A search among crystals that contain sulfur for a specified effective electron mass

This brief records a search among 10 crystals that contain sulfur for an effective electron mass of 0.214 mₑ (tolerance 0.010 mₑ). Each candidate is calculated in turn with VASP at the mTASK level. The structures used here are those obtained from an earlier relaxation with PBEsol.

Previous calculations give the following band gaps for the candidates.

| candidate | structure | band gap (eV) |
|---|---|---|
| Zn3Al3As2PS3 | Cm | 3.2 |
| Mg2Zn3CdS6 | P31m | 4.3 |
| ZnAg2SiS4 | I-4 | 3.3 |
| Ga2AgAuS4 | I-4 | 1.5 |
| GaAuS2 | I-42d | 0.8 |
| Na6SeS2 | I4/mmm | 5.9 |
| Ga2AgAuS4 | P222_1 | 1.5 |
| ZnAu2SiS4 | I-4 | 1.9 |
| LaNbS4 | C2/c | 1.0 |
| Ga2AgAsSeS | C222_1 | 1.2 |

The selection is guided by a trend seen in earlier results for crystals that contain sulfur: those with a larger band gap tend to have a larger effective electron mass. Ga2AgAsSeS is calculated first. Its effective electron mass is 0.151 mₑ. The value lies below the target. Moving to a larger band gap, the next choice is ZnAu2SiS4 (band gap: 1.9 eV), with the result 0.212 mₑ. This candidate satisfies the target within the tolerance, which completes the search after two runs.